This section searches 13 crystals that contain lead for an elastic constant C11 of 241.0 GPa, with a tolerance of 10.0 GPa. The elastic constant C11 is calculated for each candidate in turn, with SevenNet-l3i5+D3(BJ) in SevenNet 0.13.0.

For each candidate, the mean nearest-neighbour distance is already known from earlier calculations:

| candidate | structure | mean nearest-neighbour distance (Å) |
|---|---|---|
| LiPbBO4 | I-4 | 1.637 |
| MgSn2PbO4 | I4mm | 2.102 |
| Si5PbC6 | P3m1 | 1.913 |
| Si5PbN8 | R-3m | 1.850 |
| HfTiPb2O6 | Fm-3m | 2.155 |
| LaTaPb2O6 | R-3 | 2.163 |
| Cs2PbI3Cl3 | R3m | 2.999 |
| Ba2SnPbO6 | Fm-3m | 2.271 |
| TiSnPb2O6 | P4mm | 2.069 |
| Pb2I3Br | P3m1 | 3.178 |
| GePbBr6 | P312 | 2.580 |
| HgPb2I6 | P3m1 | 3.174 |
| HfZn2PbO6 | R3 | 2.035 |

For crystals that contain lead, earlier results suggest that the elastic constant C11 is mostly lower where the mean nearest-neighbour distance is larger. The choice of candidates follows this trend.

First, Si5PbC6 is calculated. Its elastic constant C11 is 353.9 GPa.

Too high, so Ba2SnPbO6 is tried next, with a larger mean nearest-neighbour distance of 2.271 Å. Its result is 245.8 GPa.

This crystal is the one that was looked for, so the search ends after two runs.